For Ba2ZrTiO6 (Pmm2), the task is to tune the strain along [001] under uniaxial stress until the band gap is 2.876 eV, within 0.005 eV. Each setting is calculated with LAK in VASP 6.6.1. We did not relax the structures with the same method. They had been relaxed with r2SCAN before these calculations. The available settings are -0.75, 0, +0.75 and +1.5 %, and any answer must come from this list.

The search begins at 0 %, with a result of 2.913 eV. The value is above the target. With only one point we cannot yet see the direction, so the next run was at +0.75 %, giving 2.953 eV. A linear estimate from the two most recent runs gives about -0.69 %. The nearest available setting is -0.75 %, which yields 2.873 eV. That result falls inside the tolerance, and the search ends after three runs.

Here is the full list of runs described in this section, in the order in which they were carried out.

| strain (%) | band gap (eV) |
|---|---|
| 0 | 2.913 |
| 0.75 | 2.953 |
| -0.75 | 2.873 |